Searching among crystals of three elements for a prescribed volume per atom

Which of 17 crystals of three elements has a volume per atom of 19.21 Å³, within 0.70 Å³, is examined here with PBE+D3(BJ) in VASP, the volume per atom being calculated for one candidate at a time.

The table below lists the known mean atomic mass of each candidate.

```
candidate          mean atomic mass (u)
InAuCl4 (C2/m)                     75.6
VWS4 (R3m)                         60.5
PtSO (P4/nmm)                      81.0
MoAsI (Pnma)                       99.3
ScSbSe3 (R3m)                      80.7
NbPBr (P-6m2)                      67.9
ZrSnTe4 (P2/m)                    120.1
HfI2F2 (Cmmm)                      94.1
B3SbN4 (Pmm2)                      26.3
HgBiO2 (R-3m)                     110.4
InCuI4 (P3m1)                     114.3
InBP2 (P-3m1)                      46.9
Zn2Ga2Se5 (P-3m1)                  73.9
ZnCuCl4 (P-4m2)                    45.1
NbPI (P3m1)                        83.6
LiZr3Se6 (P-3m1)                   75.4
MnSnH3 (Cmcm)                      35.3
```

Earlier results for crystals of three elements show that those with a higher mean atomic mass mostly have a larger volume per atom. This trend was used to guide the choice of candidates.

The search is begun with ScSbSe3, giving 24.70 Å³. This result is too high, so a crystal with a lower mean atomic mass is taken next: VWS4, with a mean atomic mass of 60.5 u. It gives 16.77 Å³. Linear estimation based on the previous two results points to a mean atomic mass of about 66.7 u. Accordingly, NbPBr, with 67.9 u, is calculated next, giving 19.33 Å³. The target of 19.21 Å³ is reached within the tolerance, and the search was completed after three runs with this crystal.